## Search among point defects in crystals that contain gallium for a given substitution energy

Task: among 14 point defects in crystals that contain gallium, find one with a substitution energy of 0.753 eV ± 0.100 eV. Candidates are calculated one by one with MACE-MPA-0 in MACE 0.3.16.

Earlier calculations give the change in volume per atom of all candidates. They are collected in the following table.

| candidate | crystal structure | defect | change in volume (%) |
|---|---|---|---|
| GaIn2Sb2As | P3m1 | Sn-doped, cell of 24 atoms | -0.03 |
| AlGa2In3Sb6 | P3m1 | Pb-doped, cell of 36 atoms | 0.77 |
| GaIn2AsP2 | P3m1 | Se-doped, cell of 24 atoms | 0.50 |
| Ga3InAs3P | Pm | S-doped, cell of 32 atoms | -0.80 |
| GaInO3 | R-3 | Sn-doped, cell of 40 atoms | 1.84 |
| SrAl2GaSi | P-3m1 | In-doped, cell of 40 atoms | 1.03 |
| Ta2GaC | P6_3/mmc | B-doped, cell of 32 atoms | 0.64 |
| Ga3AlN4 | Pm | Mn-doped, cell of 32 atoms | 1.36 |
| Ti3Ga | P6_3/mmc | Mn-doped, cell of 24 atoms | -1.82 |
| ScGa2InO6 | R3 | Sn-doped, cell of 40 atoms | -0.02 |
| MgScGaO4 | R3m | Au-doped, cell of 28 atoms | 2.84 |
| GaSb | zinc blende | S-doped, cell of 32 atoms | -1.58 |
| GaIn4SbP4 | R3m | Se-doped, cell of 30 atoms | 0.79 |
| AlGa2InP4 | P-4m2 | N-doped, cell of 32 atoms | -3.55 |

Earlier results for point defects in crystals that contain gallium show that those with a larger change in volume per atom mostly have a higher substitution energy. This trend, which holds for point defects in crystals that contain gallium, was used to guide the choice.

1. The search begins with Se-doped GaIn4SbP4, which gives -0.268 eV.
2. To raise the value, Sn-doped GaInO3 is calculated (change in volume per atom 1.84 %, larger): 0.750 eV.

The result for Sn-doped GaInO3, 0.750 eV, is within tolerance. Two runs were needed.